### The biaxial strain in the (010) plane at which YNbO4 (P2/c) attains a chosen volume per atom

For YNbO4 (P2/c), we searched for the biaxial strain in the (010) plane that brings the volume per atom to 11.76 Å³, allowing a deviation of 0.03 Å³, using PBEsol as implemented in VASP 6.6.1. Runs are available at -2, -1, 0, +1 and +2 % and at no other settings.

Our first calculation was done at -1 %. It yields 11.89 Å³. The value so far is too high. Since stretching a crystal usually gives it more volume, the next run moved to -2 %, which gave 11.76 Å³. That result lies within the tolerance, and no further runs were needed. The search took two runs in total.